# Screening films with (110) faces by electron affinity

Among 9 films with (110) faces, the task is to find one with an electron affinity of 1.949 eV, within 0.090 eV. Candidates were run with WC in GPAW 26.7.0, one by one. Be aware that the structures were not relaxed with the same method. The relaxation was done earlier with PBEsol.

The table lists the band gap of the candidates, as obtained in earlier calculations.

| candidate | crystal structure | film | band gap (eV) |
|---|---|---|---|
| TlI(110) | – | 15 Å, Tl at the surface | 1.43 |
| BP(110) | zinc blende | 14.4 Å | 0.35 |
| NaCl(110) | rock salt | 7.9 Å | 4.35 |
| Rb2Tl3I5(110) | – | 15 Å, Rb at the surface | 1.72 |
| Hg2SeS(110) | – | 9 Å, S at the surface | 0.58 |
| Zr3Sn2O10(110) | – | 7 Å, Sn at the surface | 2.62 |
| CdS(110) | zinc blende | 18.6 Å | 1.32 |
| SiGe(110) | zinc blende | 3.9 Å, H-capped | 2.20 |
| InCuSe2(110) | I-42d | 8.2 Å | 0.69 |

Earlier results for films with (110) faces show that those with a larger band gap mostly have a smaller electron affinity. This guides the choice of the next candidate.

1. First in line is Zr3Sn2O10(110). Its electron affinity is 4.256 eV.
2. Since the value is too high, the next candidate should have a larger band gap. That is NaCl(110), at 4.35 eV, and it yields 1.953 eV.

That settles it. This crystal is the one looked for, after two runs in total.